One at a time, candidates from 12 crystals that contain lead are calculated with r2SCAN+rVV10 in VASP until one shows a Debye temperature of 441 K, within 10 K.

For each candidate the volume per atom is already known from earlier work of this kind and appears in the table that follows.

| candidate | volume per atom (Å³) |
|---|---|
| Si7Pb (I-42m) | 21.968 |
| PbSe (rock salt) | 29.050 |
| PbAs2O6 (P-31m) | 12.598 |
| PbTe (rock salt) | 34.188 |
| HgPbTe2 (P4/mmm) | 31.143 |
| PbS (rock salt) | 26.081 |
| BaPbBi2 (P4/mmm) | 33.370 |
| Ba2ZrPbO6 (I4/m) | 15.120 |
| PbF2 (fluorite) | 17.057 |
| SrTi2PbO6 (Fm-3m) | 12.023 |
| PbS (NiAs type) | 26.592 |
| Sc3PbB (Pm-3m) | 20.367 |

For crystals that contain lead, previous results indicate that the Debye temperature is mostly lower where the volume per atom is larger. The search uses this to select candidates.

PbTe is taken first, with a result of 188 K.

To raise the value, a crystal with a smaller volume per atom is needed. Sc3PbB, with 20.367 Å³, gives 427 K.

The result is too low. The next candidate therefore has a smaller volume per atom: PbF2, at 17.057 Å³, which gives 229 K.

The value for PbF2 departs from the target, which the rule of thumb did not predict. The volume per atom is thus not all that counts, and the search proceeds. To raise the value, a crystal with a smaller volume per atom is needed. SrTi2PbO6, with 12.023 Å³, gives 595 K.

By a linear estimate, a volume per atom of about 14.141 Å³ should meet the target. Among the remaining crystals, Ba2ZrPbO6 lies nearest with 15.120 Å³. Its result is 418 K.

A straight line through the last two results suggests a volume per atom near 14.718 Å³. PbAs2O6, at 12.598 Å³, is the nearest remaining candidate and yields 443 K.

It is thus the crystal that was looked for.